We search 10 crystals of two elements for one with a volume per atom of 32.486 Å³, within 0.700 Å³. Each candidate is calculated separately with PBE in the unnamed plane-wave code. Each candidate's mean atomic mass is given here:

| candidate | mean atomic mass (u) |
|---|---|
| As3P (R3) | 64 |
| AuGe7 (Fm-3m) | 88 |
| Hf2H (F-43m) | 119 |
| Pb2Cl (cubic Laves) | 150 |
| W2B5 (P6/mmm) | 60 |
| NbSb (WC type) | 107 |
| SnSb3 (Cu3Au type) | 121 |
| AlP3 (Cu3Au type) | 30 |
| CdTe4 (I4/mmm) | 125 |
| KRu (rock salt) | 70 |

Earlier results show a trend for crystals of two elements. A higher mean atomic mass usually comes with a larger volume per atom. We choose candidates with this in mind.

First candidate: AuGe7, with 19.349 Å³. Too low. Next is Pb2Cl, whose mean atomic mass is higher, at 150 u. The result is 32.129 Å³. That matches 32.486 Å³. The search ends after two runs.